Calculations with PBEsol in GPAW were used to determine the biaxial strain in the (0001) plane for which Cu2AsCl (P3m1) reaches a density of 6.035 g/cm³, within 0.010 g/cm³. The available runs are restricted to -1, 0, +1 and +2 %, and intermediate settings were not computed.

Starting at 0 %, we obtain 5.955 g/cm³.

Given that stretching a crystal usually lowers its density, a value that is too low points toward -1 %, and the run there gave 6.029 g/cm³. The target, 6.035 g/cm³, is thus reached within the tolerance after two runs, and the search ends.